Search over biaxial strain in the (001) plane for K3TaNb2O9 (Cmmm), target band gap 1.59 eV within 0.01 eV, using PBEsol in VASP 6.6.1. Only -0.8, 0, +0.8 and +1.6 % are available as settings.

The first setting, 0 %, gives 1.67 eV. The value is above target. One run does not show which way to go, so -0.8 % is tried next, giving 1.68 eV. The last step moved away from the target, so +0.8 %, on the other side, is tried. It gives 1.63 eV. A straight line through the last two results points to about +2.08 %. +1.6 % is the nearest setting and gives 1.59 eV. This lies within tolerance. No further runs are needed.

Each run made so far appears below, in the order it was made.

```
strain (%)  band gap (eV)
0                    1.67
-0.8                 1.68
0.8                  1.63
1.6                  1.59
```